Which of these 13 crystals that contain silicon reaches a minimum direct gap of 3.93 eV, within 0.20 eV? We find out by running PBEsol in SIESTA 5.4.2 on one candidate after another. The structures used here had already been relaxed with PBE.

The mean atomic mass is already known for every candidate, as listed below.

```
candidate          mean atomic mass (u)
Mg2HfSiO6 (R3)                       35
Mg2SiGeO6 (R3)                       25
MgSiP2 (Pna2_1)                      29
HfSi6C7 (R3m)                        31
Mg4SiGe3N8 (P1)                      28
Ga2SiO5 (Pnma)                       31
ScGaSi2O7 (C2)                       26
SiGeO4 (P2_1)                        27
LuNbSi2O8 (I-4m2)                    38
SiGe (P6_3mc)                        50
Cs2BaSi4 (Ima2)                      74
SiGeSn2O8 (Immm)                     39
MgHfSi2O7 (C2)                       34
```

Earlier results for crystals that contain silicon show that those with a higher mean atomic mass mostly have a smaller minimum direct gap. We use this to guide the choice. Starting with Cs2BaSi4, we get 1.21 eV. That is too low, so next we take a crystal with a lower mean atomic mass: SiGe, whose mean atomic mass is 50 u. It gives 0.29 eV. The result for SiGe moved away from the target, against the rule of thumb, so the mean atomic mass is not all that counts. We carry on with the search. Since the result is below the target, we pick Mg2SiGeO6, with a lower mean atomic mass of 25 u. Result: 4.39 eV. By a linear estimate, the target should sit at a mean atomic mass near 28 u. So we try Mg4SiGe3N8, whose mean atomic mass of 28 u is closest, and obtain 2.57 eV. Drawing a straight line through the two latest results, we expect the target near a mean atomic mass of 26 u. We take ScGaSi2O7 (26 u) and get 3.89 eV. This is the crystal we were looking for, found after five runs.